## The biaxial strain in the (100) plane that gives W2MoO9 (Cmmm) a chosen band gap

The task is to find a biaxial strain in the (100) plane for W2MoO9 (Cmmm). At that biaxial strain in the (100) plane, the band gap should be 1.808 eV, within 0.010 eV. Calculations with HSE06@PBE in GPAW answer this. Before these calculations, the structures were relaxed. The method for that step was PBEsol. The settings at which a calculation may be performed are restricted to -3, -1.5, 0, +1.5 and +3 %.

The search begins at 0 %. There the value is 1.861 eV. Too high so far. One point cannot show the trend. The next run is at −1.5 %, and it gives 1.915 eV. The last two runs give a straight line. That line hits the target at roughly +1.5 %. So the next run is at +1.5 %. It yields 1.803 eV. This result is within the tolerance. In total the search used three runs.